We seek the biaxial strain in the (11-20) plane at which the volume per atom of Ga5InN6 (R3) equals 12.70 Å³ to within 0.02 Å³. The calculations use PET-OMat-S as implemented in UPET 0.3.1. Runs are limited to -0.8, 0, +0.8 and +1.6 %, and no intermediate settings are available.

We begin at 0 %, which gives 12.41 Å³.

Physically, stretching a crystal usually gives it more volume. As the value so far is too low, the next run was made with +1.6 %, which yields 12.70 Å³.

This lies within the tolerance, and the search is complete after two runs in total.